Tuning the lattice parameter c of MgGeAs2 (I-42d) by pressure

We want to find the pressure at which MgGeAs2 (I-42d) has a lattice parameter c of 10.8918 Å, within 0.0200 Å. The runs are done with HSE06, using the unnamed plane-wave code. We should keep in mind that runs can only be made at the following settings: 0, 1.5, 3 and 4.5 GPa.

The first run, at 0 GPa, gives 11.1095 Å. The value so far is too high. Since pressure usually shortens the lattice parameters, the next setting should lie on the side this indicates, and so we take 3 GPa, which gives 10.8828 Å. That lies within the tolerance of the target, so the search ends here. Interpolated between the runs, the exact value of 10.8918 Å would lie near 2.88 GPa.